What we want is the biaxial strain in the (001) plane at which Pt5Se4 (P2_1/c) has a mean nearest-neighbour distance of 2.4171 Å, give or take 0.0020 Å. To find it, we run r2SCAN calculations in VASP 6.6.1. Our options for the calculation are -4.5, -3, -1.5 and 0 %. Any answer has to be one of these.

We start at 0 % and get 2.4492 Å.

Here is the reasoning. The value is too high, and stretching a crystal usually moves its atoms apart. Following that, we pick −3 % and get 2.4174 Å. So we are within the tolerance of the target and can stop here.